### Selection of crystals that contain niobium with a given maximum lasting d-shell moment

Among 12 crystals that contain niobium, a crystal with a maximum lasting d-shell moment within 0.01 μB of 0.08 μB is sought. Each candidate is calculated in turn with PBEsol+DMFT, using w2dynamics 1.1.5 on the bands of Quantum ESPRESSO 7.5. The geometries were taken from an earlier relaxation with r2SCAN. DMFT describes the paramagnet at 600 K.

For each candidate, the maximum instantaneous d-shell moment from earlier calculations is given in the table.

\begin{tabular}{lrr}
\hline
candidate & structure & max. instantaneous moment of a d shell (μB) \\
\hline
NbCo6Mo & P4/mmm & 1.8 \\
TaNb2Ge6 & C222 & 1.7 \\
NbAu3 & P4/mmm & 1.8 \\
TaNbGa2O8 & P2 & 1.4 \\
Nb2C & P-31m & 1.7 \\
TaNbN2 & Pbcm & 1.6 \\
Zr2Nb4C3 & P-3m1 & 1.7 \\
NbNi3 & I4/mmm & 1.7 \\
Nb3Al2Mo3 & R32 & 1.8 \\
Ta3NbN5 & Cm & 1.6 \\
TiNbCo4 & F-43m & 1.8 \\
Nb2S5 & C2/m & 1.7 \\
\hline
\end{tabular}

Earlier results for crystals that contain niobium show that those with a larger maximum instantaneous d-shell moment mostly have a larger maximum lasting d-shell moment. This trend guides the choice of candidates.

1. The first candidate is NbAu3, with a maximum lasting d-shell moment of 0.13 μB.
2. Being above the target, this calls for a smaller maximum instantaneous d-shell moment. TaNb2Ge6, at 1.7 μB, gives 0.08 μB.

This result lies within the tolerance, so this crystal is the one looked for.